## Which of the crystals that contain germanium has the wanted density

I was looking for one among 12 crystals that contain germanium with a density of 9.81 g/cm³, to within 0.30 g/cm³. Each candidate was calculated in turn in UPET using PET-OMat-S. For every candidate the mean atomic mass was already available, as listed below.

\begin{tabular}{lrr}
\hline
candidate & structure & mean atomic mass (u) \\
\hline
NiIrSiGe & Pm & 87.9 \\
GdTiGe & I4/mmm & 92.6 \\
PdPtGe2 & P2\_1/m & 111.7 \\
ScRuGe & P-62m & 72.9 \\
Mn3Ge & Pm-3n & 59.4 \\
SiGe2C & Pmm2 & 46.3 \\
Si8Ge3Sn & P1 & 46.8 \\
SrGe2 & CdI2 type & 77.6 \\
Co2Pt2SiGe3 & Pm & 94.3 \\
Ge5Te3Se2 & R-3m & 90.4 \\
ZrTi3Si4Ge4 & C222 & 53.1 \\
TiGeO4 & R-3m & 30.7 \\
\hline
\end{tabular}

Among crystals that contain germanium, earlier results showed mean atomic mass and density mostly rising together: a higher mean atomic mass usually meant a higher density. This guided the choice.

My first pick was TiGeO4, with a result of 2.21 g/cm³. The result fell short, so the next pick was Co2Pt2SiGe3, which has a higher mean atomic mass (94.3 u). That gave 10.66 g/cm³. From a linear estimate based on the last two results, the target corresponded to a mean atomic mass of roughly 87.9 u. The closest remaining candidate was NiIrSiGe, at 87.9 u, which gave 10.22 g/cm³. Joining the last two results with a straight line gave about 81.9 u for the mean atomic mass needed. I picked SrGe2 (77.6 u), the nearest one left, and got 4.96 g/cm³. No untried candidate had a mean atomic mass between 77.6 u and 87.9 u, which is where the results and the search rule placed the crystal we were after. I closed the search at that point. The closest value came from NiIrSiGe, at 10.22 g/cm³.